Among 12 crystals that contain oxygen, one is sought whose minimum direct gap equals 4.00 eV to within 0.09 eV. Candidates are calculated in turn with PBE, using VASP.

Listed below is the formation energy of each candidate, as found in earlier calculations.

```
candidate           formation energy (eV/atom)
HfSiO4 (Ima2)                           -3.024
MgZnO2 (P-4m2)                          -2.042
CsLuTi2O6 (P4/mmm)                      -2.809
TiGeSn2O8 (Cmm2)                        -1.966
Li4GeS3O (Cmc2_1)                       -1.235
SnSiO4 (Pmma)                           -1.955
Ba2Hf2SO5 (I4/mmm)                      -3.018
ZrTi2GeO8 (I-4m2)                       -2.533
VGe2SbO6 (Amm2)                         -1.484
Ca2ZrHfO6 (R3m)                         -3.252
BaSrZr2O6 (Fm-3m)                       -3.281
WGeO5 (I4mm)                            -1.728
```

Within crystals that contain oxygen, earlier calculations show that a smaller minimum direct gap mostly accompanies a higher formation energy. Candidates are chosen with this in mind.

1. Starting with HfSiO4, one obtains a minimum direct gap of 4.49 eV.
2. This is too high, so a crystal with a higher formation energy is taken next: ZrTi2GeO8, whose formation energy is -2.533 eV/atom. It gives 1.71 eV.
3. Drawing a straight line through the last two points, one expects the target at a formation energy of roughly -2.937 eV/atom. Ba2Hf2SO5, with -3.018 eV/atom, lies nearest to this and yields 2.16 eV.

The search ends without a match. From the results so far and the rule that guided the search, the wanted crystal should have a formation energy between -3.024 eV/atom and -3.018 eV/atom. None of the untried candidates falls in that range. The closest result was that of HfSiO4, at 4.49 eV.